Which of these 15 crystals of two elements reaches a Fermi velocity of 7.418 ×10⁵ m/s, to within 0.200 ×10⁵ m/s? To find out, we run WC+SOC calculations in FLEUR, one crystal after another. We started from structures that had been relaxed with PBEsol. For every candidate the mean atomic mass is known in advance, as shown here.

```
candidate         mean atomic mass (u)
InAg (WC type)                     111
LiPd (WC type)                      57
ScB2 (P6/mmm)                       22
YHg (CsCl type)                    145
PtRh (P-3m1)                       149
NbB2 (P6/mmm)                       38
RhRu (P-3m1)                       102
TaSi2 (I4/mmm)                      79
WGe (WC type)                      128
CoAs (NiAs type)                    67
LuHg (CsCl type)                   188
WN (WC type)                        99
LaHg (CsCl type)                   170
PdSi (Pmmn)                         67
NiSi (Pmmn)                         43
```

For crystals of two elements, earlier calculations suggest that as mean atomic mass rises, Fermi velocity tends to fall. The choice of the next candidate follows this trend.

1. First up is YHg. The calculation gives a Fermi velocity of 3.265 ×10⁵ m/s.
2. That is too low, so we move to a crystal with a lower mean atomic mass: LiPd, at 57 u. It gives 7.457 ×10⁵ m/s.

The result lies within the tolerance, which makes this crystal the answer.